We look for the strain along [001] under uniaxial stress that brings the volume per atom of Y3Ga2Ir2Sb2 (C2/m) to 20.45 Å³ (tolerance 0.01 Å³), calculating with PBEsol in Quantum ESPRESSO 7.5. The choice is limited to 0, +0.5, +1 and +1.5 %. Settings in between can't be run.

We start at 0 % and get 20.38 Å³. The value so far is too low. Since stretching a crystal usually gives it more volume, the next setting to try is +1 %. It gives 20.45 Å³. That matches 20.45 Å³ within the tolerance, so no more runs are needed.